For GaIn3S6 (R3) I wanted the share of S replaced by Se at which the lattice parameter a reaches 6.63 Å, within 0.03 Å. I searched for it with PBE calculations in VASP 6.6.1. The settings are limited to 0, 33.3, 50, 83.3 and 100 %, so any run has to use one of them.

I started at 33.3 %, which gave 6.68 Å. The value is too high, and one run alone does not show the direction. A second run at 83.3 % gave 6.86 Å. Wrong direction. On the other side, at 0 %, I got 6.55 Å. No setting met the tolerance. The target of 6.63 Å lies between the results for 0 % and 33.3 %, which are neighbouring settings, but neither result is close enough. The closer of the two is 33.3 %, at 6.68 Å. A straight line between the two results reaches the target at about 20 %.